Search over strain along [001] under uniaxial stress for a chosen volume per atom in Al2NiRu (P4/mmm)

The question is which strain along [001] under uniaxial stress gives Al2NiRu (P4/mmm) a volume per atom of 12.93 Å³, within 0.01 Å³. It is answered by calculations with PW91, carried out in SIESTA. Calculations are available only at the following settings: -0.8, 0, +0.8 and +1.6 %.

The first setting tried is -0.8 %, and the value there is 12.89 Å³. As the result to date is too low, and because stretching a crystal usually gives it more volume, the search moves to +0.8 %. This gives 12.98 Å³. A linear estimate based on the last two runs gives about -0.09 %. Taking the nearest available setting, 0 %, the result is 12.93 Å³. As this falls within the tolerance, the search is complete.